This section seeks the share of Ge replaced by Ga for which Ni3Ge (Cu3Au type) attains a density of 9.38 g/cm³, allowing a deviation of 0.01 g/cm³. The density is calculated with PBEsol using VASP 6.6.1. Runs were possible at 0, 33.3, 66.7 and 100 % only, and the discussion below is confined to these settings.

A first run is made at 100 %, yielding 9.28 g/cm³. An extreme setting was chosen for the first run, and the result falls short of the target. Consequently the search is confined to one side of the range. The next run, at 66.7 %, returns 9.33 g/cm³. A straight line through the last two results reaches the target at about 33 %. The nearest available setting is 33.3 %, which gives 9.38 g/cm³. With this result, the target of 9.38 g/cm³ is met within the tolerance, and the search concludes after three runs.